The task: find, among 10 crystals of four elements, one with a density of 6.75 g/cm³, to within 0.10 g/cm³. Each candidate is calculated separately with rVV10 in the unnamed plane-wave code. Each candidate has a known mean atomic mass, as follows:

| candidate | mean atomic mass (u) |
|---|---|
| Ba2GeSnF8 (P4mm) | 51.50 |
| Ba2NbBiO6 (Pmm2) | 67.25 |
| Sr2HfRuO6 (P4/mmm) | 55.08 |
| TiTaMo2S8 (Pmm2) | 56.43 |
| WMoTeS3 (P3m1) | 83.93 |
| W2Mo2Se3S5 (P3m1) | 79.73 |
| ReMoTe3S (P3m1) | 116.17 |
| TiPtSe2S2 (C2/m) | 77.50 |
| AgCNO (Pm) | 37.47 |
| AlBPN (Amm2) | 20.69 |

We use a trend from earlier results. In crystals of four elements, the density is mostly higher when the mean atomic mass is higher. First candidate: TiTaMo2S8. Result: 4.88 g/cm³. The result is below the target. Next: a crystal with a higher mean atomic mass, namely WMoTeS3 (83.93 u). Result: 6.86 g/cm³. A straight line through the last two results reaches the target at a mean atomic mass near 82.40 u. The closest candidate still left is W2Mo2Se3S5 (79.73 u), which gives 6.76 g/cm³. The result is within the tolerance of the target. We have found the crystal.